## A worked example: biaxial strain in the (001) plane and the volume per atom of CuSe (P4/nmm)

Our question: at what biaxial strain in the (001) plane does the volume per atom of CuSe (P4/nmm) reach 18.55 Å³, within 0.02 Å³? We answer it with PBE+D3(BJ) calculations in GPAW 26.7.0. Runs are possible at 0, +0.8, +1.6 and +2.4 %, and at no other setting.

First try: 0 %. This gives 18.08 Å³. Physics tells us that stretching a crystal usually gives it more volume. The value is too low, so we step to +0.8 %. The result is 18.25 Å³. Fit a straight line to the last two points. The target falls at roughly +2.21 %. So we run at +2.4 %, the nearest setting. We get 18.55 Å³. That is within the tolerance, so the search ends.

For reference, the next table repeats each run from the text above, in the sequence in which the runs were carried out.

```
strain (%)  volume per atom (Å³)
0                          18.08
0.8                        18.25
2.4                        18.55
```